This section follows a search for the biaxial strain in the (100) plane at which the strain normal to the plane of CsPbBrCl2 (P4/mmm) equals 0.421 % within 0.080 %, using PBE in Quantum ESPRESSO. The calculations can only be run at the following settings: -2.4, -1.2, +1.2 and +2.4 %.

The first run, at -2.4 %, gives 0.824 %. As a crystal that is stretched in a plane usually gets thinner across it, and the present value is too high, the search moves towards -1.2 %. With this setting we obtain 0.399 %. This result is close enough to the target of 0.421 %, and the search stops after two runs. Between the runs, an interpolation places the exact value of 0.421 % at about -1.26 %.